For AgPt2IrMo4 (Pmm2), we look for the biaxial strain in the (001) plane that gives a mean nearest-neighbour distance of 2.71 Å, to within 0.01 Å. Each run is a MACE-MPA-0 calculation in MACE. Only the settings -0.75, 0, +0.75 and +1.5 % are open to calculation, and no values in between can be tried.

The first run, at 0 %, gives 2.73 Å. So far the value is too high. Physics gives a clear hint here: stretching a crystal usually moves its atoms apart. Following that hint, we move to -0.75 % and obtain 2.71 Å. This meets the tolerance, and no further runs are needed.